### Matching a prescribed minimum direct gap within a set of crystals that contain tungsten

The question here is which of 10 crystals that contain tungsten has a minimum direct gap of 1.0 eV, within 0.1 eV. The minimum direct gap is calculated for one candidate at a time with PBE+D3(BJ) in VASP. Values of the mean nearest-neighbour distance, known from earlier calculations, are collected below for all candidates.

```
candidate,mean nearest-neighbour distance (Å)
W4TeS7 (P3m1),2.437
W3MoSe8 (P-6m2),2.534
W3MoTe4S4 (P3m1),2.521
W3MoS8 (Pmm2),2.404
WTeSe (P-6m2),2.633
W3MoS8 (P-6m2),2.405
W2TeS3 (Imm2),2.458
W2MoTeS5 (Cm),2.434
WMo3Se2S6 (Cm),2.421
W2TeSe3 (P2_1/m),2.568
```

The choice of the next candidate draws on earlier results for crystals that contain tungsten: there, a larger mean nearest-neighbour distance mostly accompanies a smaller minimum direct gap.

The first candidate is WMo3Se2S6, with a minimum direct gap of 1.4 eV. Too high a result points to a larger mean nearest-neighbour distance, and W3MoSe8, at 2.534 Å, is calculated next, yielding 1.3 eV. Since the value is too high, a crystal with a larger mean nearest-neighbour distance is chosen next. This is WTeSe, with 2.633 Å, and it gives 0.7 eV. From a straight line through the last two points, a mean nearest-neighbour distance of about 2.583 Å should meet the target. The nearest candidate left is W2TeSe3, at 2.568 Å, giving 1.0 eV. The tolerance is satisfied, which identifies this crystal as the one the search was looking for.